This part of the work searches over share of Mo replaced by Au for Mo (bcc) until its density matches 10.077 g/cm³ to within 0.300 g/cm³, using PBE calculations in SIESTA. For now, the set of settings we can run is limited to 0, 25, 50 and 75 %.

Starting from 50 %, we get 14.339 g/cm³. Since the value is too high and one run can't show the direction, we checked 25 % as well, which gives 12.257 g/cm³. Since the last step was in the right direction but too short, we pushed on to 0 %, which gives 10.045 g/cm³. We are now within the tolerance of the target, so no further runs are needed. In total the search took three runs. By interpolation between the runs, exactly 10.077 g/cm³ lies at about 0.4 %.